At which strain along [010] under uniaxial stress does the density of YVO3 (Imma) reach 5.626 g/cm³? We allow a tolerance of 0.005 g/cm³ and find the answer with PBEsol calculations in VASP. To answer this, we work with a short list of settings: -2, -1, 0, +1 and +2 %. No other settings can be used for the runs.

The search starts at 0 %, where the result is 5.651 g/cm³. Let us use what we know from physics. The current value is too high, and stretching a crystal usually lowers its density. That points us toward +2 %, and the calculation gives 5.597 g/cm³. If we draw a straight line through the last two results, it meets the target at roughly +0.9 %. We take the closest available setting, +1 %, and get 5.624 g/cm³. That result lies within the tolerance, and we can stop here. The search took three runs.